Here's a search for the strain along [1-100] under uniaxial stress at which AlW6SiC4 (P-6m2) has a density of 13.828 g/cm³ (tolerance 0.010 g/cm³). All runs are PBEsol, done in VASP 6.6.1. Runs are limited to -2, -1, 0, +1 and +2 %, and no other settings are available.

The first setting tried is 0 %, which gives 13.782 g/cm³. The value so far is too low. Since stretching a crystal usually lowers its density, the next setting to try is −1 %, which gave 13.831 g/cm³. That's within the tolerance, so the search is done. Interpolated between the runs, the setting for exactly 13.828 g/cm³ is about −0.94 %.